The question addressed is which biaxial strain in its plane brings the film height of VRhGeSnTe6 (single layer) to 3.18 Å, within 0.01 Å. Answers are obtained from PBE calculations carried out in VASP. Calculations are available only at the following settings: 0, +1.2, +2.4 and +4.8 %.

The initial setting is 0 %. This gives 3.38 Å. The initial calculation was made at an extreme setting and produced a value above the target. This leaves only settings on one side, and the search proceeds to +2.4 %, for which the result is 3.28 Å.

Drawing a straight line through the two most recent points, one expects the target at roughly +4.8 %. The run at +4.8 %, the nearest available setting, gives 3.18 Å. With this result inside the tolerance, the search is complete after three runs.

The following table summarises all runs in the sequence in which they were performed.

| strain (%) | height (Å) |
|---|---|
| 0 | 3.38 |
| 2.4 | 3.28 |
| 4.8 | 3.18 |